The runs below seek the pressure at which Li5NCl2 (R-3m) has a band gap of 1.75 eV, within 0.01 eV. All of them were carried out with PBEsol in FLEUR MaX-R8.1. The settings available for runs are 0, 3, 6 and 12 GPa, and each run uses exactly one of them.

Starting at 0 GPa, the value obtained is 1.96 eV.

The search began at one end of the settings, where the result turned out too high. Only one direction was left open after that, and the following run, at 6 GPa, gave 1.83 eV.

A straight line through the last two runs reaches the target at about 9.7 GPa. The nearest available setting is 12 GPa, and the run there gives 1.75 eV.

With this the search was complete, since the result is within the tolerance.